## Which of the crystals that contain germanium has the wanted minimum direct gap?

Our goal is a minimum direct gap of 4.672 eV, within 0.200 eV, among 12 crystals that contain germanium. We compute the minimum direct gap of one candidate after another with r2SCAN in VASP.

Previous calculations supply the mean nearest-neighbour distance for all candidates, which the table shows.

| candidate | mean nearest-neighbour distance (Å) |
|---|---|
| LiAgGeS3 (P2_1) | 2.28 |
| InGe3H3O6 (R3m) | 1.41 |
| GeBi2Te2Se2 (Imm2) | 2.76 |
| Si14GeC (P-4m2) | 2.22 |
| CdCu2GeS4 (Pmn2_1) | 2.29 |
| SiGe2 (C2/m) | 2.39 |
| GeSnS4 (I-4) | 2.26 |
| Li4GeCO6 (C2) | 1.64 |
| SiGe11 (P3m1) | 2.44 |
| Zn2Ge2AsP3 (C2) | 2.35 |
| SiGe3Sn2N8 (Pm) | 1.83 |
| ZrSi3Ge2N8 (C2) | 1.77 |

Earlier results on crystals that contain germanium point to a trend: where the mean nearest-neighbour distance is larger, the minimum direct gap is mostly smaller. This trend guides the choice. The first candidate is Zn2Ge2AsP3. It gives 1.509 eV. The value is too low. Next comes Li4GeCO6, whose mean nearest-neighbour distance of 1.64 Å is smaller, and it gives 5.133 eV. The last two results, on a straight line, place the target at a mean nearest-neighbour distance near 1.73 Å. ZrSi3Ge2N8 lies closest with 1.77 Å and gives 2.409 eV. After three runs, we stop the search. The rule and the results point to a mean nearest-neighbour distance between 1.64 Å and 1.77 Å, and no candidate we have not yet tried lies in that window. Li4GeCO6 comes closest, with 5.133 eV.